**Search among crystals that contain scandium for a given band gap**

The search covers 10 crystals that contain scandium and looks for a band gap of 2.401 eV within 0.100 eV. Each candidate is calculated in turn with AM05 in VASP. The following mean nearest-neighbour distances come from earlier calculations on the candidates.

| candidate | structure | mean nearest-neighbour distance (Å) |
|---|---|---|
| Sc3Ge2Cl | P-3m1 | 2.6822 |
| ScTaO4 | I-4m2 | 1.9904 |
| ScAg | CsCl type | 2.9341 |
| Sc2AlIn2N5 | R-3m | 2.2168 |
| ScVO4 | I4_1/amd | 1.7803 |
| Sc2AlN3 | P3m1 | 1.9919 |
| LaScTa2O8 | C222 | 2.0120 |
| ScGaN2 | Fd-3m | 2.1610 |
| Sc3Al2N5 | R-3m | 2.1370 |
| ScCu | CsCl type | 2.7866 |

Among crystals that contain scandium, earlier results show that a larger mean nearest-neighbour distance mostly goes with a smaller band gap. This guides the choice of candidates.

Starting with Sc3Ge2Cl, the result is 0.000 eV.

To raise the result, ScVO4 is tried, with a smaller mean nearest-neighbour distance of 1.7803 Å. It gives 2.531 eV.

The result lies above the target, so the search moves to a larger mean nearest-neighbour distance. Sc2AlN3, at 1.9919 Å, gives 2.614 eV.

Sc2AlN3 runs against the heuristic: its result lies further from the target. Other factors than mean nearest-neighbour distance matter, so the search continues. To lower the result, LaScTa2O8 is tried, with a larger mean nearest-neighbour distance of 2.0120 Å. It gives 2.437 eV.

This is the crystal being looked for. The search ends after four runs.